### Going through crystals that contain gallium for one with the wanted band gap

This search goes through 13 crystals that contain gallium looking for a band gap of 2.306 eV (tolerance 0.090 eV). Each candidate is calculated on its own, using WC in SIESTA. Structures come from an earlier relaxation with PBEsol.

The mean atomic mass of each candidate is already known:

```
candidate,structure,mean atomic mass (u)
GaInSb2,R3m,107.0
GaInAsP,P3m1,72.6
BaLiGaP2,I-4m2,55.2
LaYGa2O6,P3m1,46.3
GaAgAsBr,Cc,83.1
LuScGa2O6,Cm,45.5
GaInP2,P-4m2,61.6
Ga3AlAs4,P3m1,67.0
GaCuO2,P3m1,41.3
Al2Ga3Bi2As3,R3m,90.6
GaAlN2,R-3m,31.2
Lu2GaInSe6,P-6m2,100.8
AlGa2SbN2,P3m1,52.7
```

Earlier results for crystals that contain gallium show that those with a higher mean atomic mass mostly have a smaller band gap, which helps pick the next candidate. We started with GaInAsP. Its band gap comes out at 0.317 eV. Below target. Next is GaCuO2, with a lower mean atomic mass (41.3 u). Result: 0.000 eV. Not what the rule of thumb predicted: GaCuO2 is further off. Mean atomic mass isn't everything here. On to the next. Since that's too low, we look for a lower mean atomic mass. For GaAlN2 the mean atomic mass is 31.2 u, and the result is 2.247 eV. So this crystal is the one the search was after. Done after three runs.